The task was to find the strain along [100] under uniaxial stress at which the volume per atom of Al3Ga5Sb4As4 (Cm) reached 24.90 Å³, within 0.02 Å³. This was answered with calculations using LDA in GPAW 26.7.0. Only the settings -1, 0, +1 and +2 % were accessible to the calculations.

At 0 %, the first calculation gave 25.05 Å³.

So far the value had been too high. It is established that stretching a crystal usually gives it more volume, so -1 % was chosen for the next run, and it gave 24.91 Å³.

This was within the tolerance, and the search ended there.